Among 13 crystals with the Heusler structure, we search for one whose maximum zone-centre phonon frequency without LO shift is 306.0 cm⁻¹ within 7.0 cm⁻¹. The candidates are calculated one by one with PBEsol, using VASP.

We start from results that are already available. Earlier calculations give the following values of volume per atom for the candidates.

```
candidate  volume per atom (Å³)
MgSc2Tl                    22.0
Ag2AuSn                    18.4
TaNi2Pb                    14.9
ScGaPt2                    15.8
MgNi2Sb                    14.2
Li2AlTl                    17.4
LiAlCu2                    12.3
YCdAg2                     20.2
HfInRh2                    16.4
TiAlPd2                    14.7
YInAu2                     20.4
LiIn2Pd                    17.3
AlNi2W                     12.5
```

In crystals with the Heusler structure, as earlier results show, the maximum zone-centre phonon frequency without LO shift mostly decreases as the volume per atom becomes larger. This served as our guide in the search. First we calculate TiAlPd2 and obtain 273.3 cm⁻¹. Too low, so we move to a smaller volume per atom. The candidate AlNi2W has 12.5 Å³ and gives 310.4 cm⁻¹. That matches the target of 306.0 cm⁻¹, and the search stops after two runs.